A search among crystals that contain magnesium for a prescribed formation energy

This search examines 10 crystals that contain magnesium for a formation energy of -0.473 eV/atom, with a tolerance of 0.090 eV/atom. Each candidate is calculated individually with PBEsol, using VASP.

The mean nearest-neighbour distance of each candidate is known from earlier calculations and is listed below.

| candidate | mean nearest-neighbour distance (Å) |
|---|---|
| Ca2MgWO6 (P2_1/c) | 2.018 |
| MgCdW2O6 (Pmn2_1) | 2.022 |
| Mg2CdSnO4 (I4mm) | 2.175 |
| Mg4Te3Se (P3m1) | 2.700 |
| MgZn2Te3 (P-3m1) | 2.856 |
| Mg4PbSb2P2 (P4/mmm) | 2.669 |
| MgTiH3 (Cmcm) | 1.875 |
| Mg2ZrGeO6 (Pmm2) | 1.899 |
| Mg2CrMoO8 (Amm2) | 1.757 |
| MgCd (WC type) | 3.000 |

Among crystals that contain magnesium, a larger mean nearest-neighbour distance has in earlier results mostly gone with a higher formation energy, and the selection is guided accordingly. The first candidate is Mg2CrMoO8, with a calculated formation energy of -2.286 eV/atom. Since the result is too low, the search moves to a larger mean nearest-neighbour distance. The candidate Mg4PbSb2P2, whose mean nearest-neighbour distance is 2.669 Å, gives -0.190 eV/atom. The value is above the target. A smaller mean nearest-neighbour distance is therefore sought, and Mg2CdSnO4 (2.175 Å) is calculated next, giving -1.766 eV/atom. The screening stops here without a result. Taken together, the computed values and the selection rule indicate a mean nearest-neighbour distance between 2.175 Å and 2.669 Å for the wanted crystal, and none of the candidates still untried lies in that range. The value closest to the target of -0.473 eV/atom was -0.190 eV/atom, obtained for Mg4PbSb2P2.